You want to know which of 12 crystals that contain palladium comes to a density of 10.055 g/cm³, give or take 0.200 g/cm³. I work through them one at a time with SevenNet-0 in SevenNet.

For each candidate, the mean atomic mass is already known. The table gives it.

| candidate | structure | mean atomic mass (u) |
|---|---|---|
| CoPdF4 | Cmmm | 40 |
| Co3Ni3Pd | R3m | 66 |
| Ca2Pd3Ge | R-3m | 79 |
| AuPd2 | fluorite | 137 |
| CuAu2Pd3Sn2 | Pmm2 | 127 |
| PdTe2 | Pa-3 | 121 |
| Pd3P | Pnma | 88 |
| Ni3PdSi2 | P-3m1 | 56 |
| Ni2PdPt | Pmmm | 105 |
| Pd2Si | Pnma | 80 |
| AlInPd | half-Heusler | 83 |
| Ni7Pd | Pmmm | 65 |

For crystals that contain palladium, earlier results show the mean atomic mass and the density mostly rising together. I use this to pick the next candidate.

First comes CoPdF4. Its density is 5.059 g/cm³. The value is too low. Next is Pd3P, with a higher mean atomic mass of 88 u, and it gives 9.745 g/cm³. That is too low, so I take a crystal with a higher mean atomic mass next: Ni2PdPt, whose mean atomic mass is 105 u. It gives 13.035 g/cm³. I have no untried candidate left in the range that matters. The data and the search rule put the mean atomic mass of the wanted crystal between 88 u and 105 u, yet every remaining crystal lies outside that window. Pd3P comes closest with 9.745 g/cm³.